## Searching crystals that contain lead for a chosen maximum zone-centre phonon frequency without LO shift

This search goes through 13 crystals that contain lead to find one whose maximum zone-centre phonon frequency without LO shift is 926.12 cm⁻¹, within 20.00 cm⁻¹. Candidates are run one at a time with CHGNet 0.3.0 in the chgnet package.

For each candidate, the mean nearest-neighbour distance is already available from earlier calculations. The values are as follows.

| candidate | mean nearest-neighbour distance (Å) |
|---|---|
| Hf2SiPbO8 (P2) | 1.925 |
| WSn3Pb3O12 (R3) | 2.094 |
| PbClF (P4/nmm) | 2.765 |
| ZrFe2PbO6 (R3) | 2.059 |
| WPbO5 (I4mm) | 1.894 |
| PbZrO3 (Amm2) | 2.113 |
| PbTiO3 (cubic perovskite) | 2.152 |
| GePb (zinc blende) | 2.809 |
| VPbNO2 (P4/mmm) | 2.101 |
| MnPbAsF (P4/nmm) | 2.523 |
| HfMoPb3O7 (I4mm) | 2.169 |
| Hg3WPb3Sb2O14 (P321) | 2.027 |
| LuTaPb2O6 (P4/mmm) | 2.188 |

In earlier results for crystals that contain lead, the maximum zone-centre phonon frequency without LO shift has mostly been lower where the mean nearest-neighbour distance is larger, so the mean nearest-neighbour distance serves as a guide for picking candidates.

1. We start with HfMoPb3O7, which gives 560.57 cm⁻¹.
2. Too low, so we choose a smaller mean nearest-neighbour distance. The next candidate is WPbO5 (1.894 Å), which gives 932.60 cm⁻¹.

That settles it after two runs: this crystal is the one we were looking for.